Screening crystals that contain gallium for a target formation energy

In this protocol the formation energy of 12 crystals that contain gallium is calculated one crystal after the other with PBEsol in Quantum ESPRESSO until one of them reaches -1.5144 eV/atom within 0.0600 eV/atom.

The following table lists the mean atomic mass of each candidate, which is already known.

```
candidate          mean atomic mass (u)
Ga4Sb2PN (R3m)                       71
GaIn4Sb3N2 (Imm2)                    92
AlGaIn2Te6 (P1)                     109
AlGa2In2AsP4 (Cm)                    59
Ga2In3AsN4 (Imm2)                    61
AlGaO3 (R3c)                         29
YSc2GaN4 (Cm)                        38
Zr2GaRh (Pmmm)                       89
Al4Ga4PN7 (Cm)                       32
AlGa2SbAs2 (P3m1)                    73
YAl2GaN4 (P2/m)                      34
MgTiGaIr (F-43m)                     84
```

Among crystals that contain gallium, a higher mean atomic mass has in earlier results mostly gone together with a higher formation energy. The search uses this to decide which candidate to try. The first candidate is AlGa2In2AsP4, for which the formation energy comes out as -0.3252 eV/atom. Because the last result is too high, we move to AlGaO3, whose mean atomic mass of 29 u is lower. The calculation yields -2.5141 eV/atom. The straight line through the last two results hits the target near 43 u in mean atomic mass. Of the crystals left, YSc2GaN4 is nearest, with 38 u. It comes out at -1.4903 eV/atom. This crystal thus meets the target within the tolerance, which concludes the search after three runs.